For RbAuSe (Cmcm), what biaxial strain in the (001) plane gives a mean nearest-neighbour distance of 2.761 Å within 0.002 Å? Calculations with PBEsol, done in VASP, will tell us. Only a fixed set of settings is available for the runs, namely -2, -1, 0, +1 and +2 %.

To start, we try -1 %, which gives 2.749 Å.

The result so far is too low. Since stretching a crystal usually moves its atoms apart, the next setting should lie on the side that corrects this, so we ran +1 %, which gave 2.771 Å.

The last two runs define a straight line, and it meets the target at about +0.1 %. Since 0 % is the nearest setting we can use, we run there and find 2.760 Å.

This meets the target: at 0 %, the value is 2.760 Å. The search took three runs.